This search looks for the strain along [11-20] under uniaxial stress at which AlGaIn4N6 (P3m1) has a density of 6.085 g/cm³, within 0.004 g/cm³. Each run uses PET-OMat-S in UPET. Runs are available only at -1, 0, +1 and +2 %.

Run one is at 0 % and gives 6.141 g/cm³. The last result was too high. The next setting was chosen on the side indicated by a known effect. That effect is that stretching a crystal usually lowers its density. With +1 %, the value is 6.113 g/cm³. A straight line through the last two results meets the target near +2.0 %. The run at +2 % gives 6.086 g/cm³. The search finished after three runs. The last result is within the tolerance.